We search 10 crystals of space group P-6m2 for one with a volume per atom of 17.79 Å³, within 0.40 Å³. One candidate at a time is calculated with rev-vdW-DF2 in CP2K 2026.2.

Below, the candidates are listed together with their mean atomic mass, which is known beforehand.

| candidate | mean atomic mass (u) |
|---|---|
| ZrReTe2S2 | 99.46 |
| HgSnS2 | 95.86 |
| WMoS4 | 68.01 |
| TaWTe4 | 145.86 |
| TaWS4 | 82.17 |
| InCu2Ag | 87.45 |
| TaWSe4 | 113.45 |
| MoSeS | 68.99 |
| WSeS | 98.29 |
| TiSiC2 | 24.99 |

Among crystals of space group P-6m2, a higher mean atomic mass mostly goes with a larger volume per atom, as earlier results show. We use this to choose among the candidates.

Candidate 1 is TiSiC2, with a calculated volume per atom of 11.50 Å³. This is too low, so the next candidate should have a higher mean atomic mass. We take MoSeS, whose mean atomic mass is 68.99 u. It gives 19.30 Å³. Linear estimate: a mean atomic mass of about 60.47 u. Nearest candidate left: WMoS4, with 68.01 u. Result: 17.89 Å³. No further crystals need to be checked, because this result is within the tolerance. This crystal is the one that was looked for.